We seek the biaxial strain in the (010) plane at which the density of W3MoTe4Se4 (Pmm2) equals 8.725 g/cm³ to within 0.030 g/cm³. The calculations use PET-OMat-S+D3(BJ) as implemented in UPET. Runs are limited to -1.5, 0, +1.5 and +3 %, and no intermediate settings are available.

Starting at +1.5 %, we obtain 8.884 g/cm³. So far the value is too high. It is known that stretching a crystal usually lowers its density. The search therefore moves to +3 %, which gives 8.708 g/cm³. The deviation from the target is now within the tolerance. In all, two runs were made.